A wanted formation energy sought among crystals that contain lead

A formation energy of -0.698 eV/atom, to within 0.100 eV/atom, is the aim of a search among 11 crystals that contain lead. Candidates are calculated one at a time with PBE in GPAW.

The table below gives the mean atomic mass, which is known beforehand for each candidate.

| candidate | structure | mean atomic mass (u) |
|---|---|---|
| ZrSnPb2O6 | R3m | 72 |
| Pb3Te2Se | P-6m2 | 159 |
| Zn3AlPt3Pb | Amm2 | 127 |
| BaNbCrPbO6 | F-43m | 59 |
| MgPt6PbO8 | Pm-3 | 96 |
| GaSnPbH | P3m1 | 99 |
| BaTi3Pb2O9 | P3m1 | 56 |
| TlCuPb2O5 | P4/mmm | 85 |
| VPbO3 | cubic perovskite | 61 |
| Ta6GaPb | Pm-3 | 170 |
| Li4In2SnPb | R-3m | 73 |

It is known from earlier results for crystals that contain lead that the formation energy is mostly higher when the mean atomic mass is higher. The search is directed accordingly. GaSnPbH is calculated first and yields 0.192 eV/atom. Too high a value is obtained, so the search moves to a lower mean atomic mass. For VPbO3, with 61 u, the result is -1.817 eV/atom. The last two results, joined by a straight line, suggest a mean atomic mass of about 82 u. Among those left, TlCuPb2O5 (85 u) is closest, and it gives -0.671 eV/atom. This crystal matches the target of -0.698 eV/atom, and the search is stopped.